Our task is to find, among 13 crystals that contain oxygen, a crystal whose band gap is 2.077 eV, within 0.200 eV. Each candidate is calculated in turn with LAK, using VASP. Before these calculations, the structures were relaxed with a different method, r2SCAN+D3(BJ).

Each candidate's mean atomic mass is already available. The table below collects these values.

```
candidate	structure	mean atomic mass (u)
MgSnO2	Imma	44
Ge3Bi2O9	P6_3/m	56
ZnAl2GeO6	P-6m2	29
Sr2CuBr2O2	I4/mmm	62
H2O	I4_1/amd	6
BaHg2SnO5	P3m1	82
SrHg2SnO5	P3m1	76
VClO	Pmmn	34
ZnSn3O4	Pmm2	61
BiIO	P4/nmm	117
H2O	Cmc2_1	6
H2O	P4_2nm	6
MgSn5O6	P4mm	59
```

To choose the next candidate, we use a trend seen in earlier results for crystals that contain oxygen: where the mean atomic mass is higher, the band gap is mostly smaller.

First we calculate ZnSn3O4 and find 0.569 eV. Since we are below the target, we choose a crystal with a lower mean atomic mass. MgSnO2, at 44 u, gives 1.879 eV. This crystal meets the requirement, which completes the search.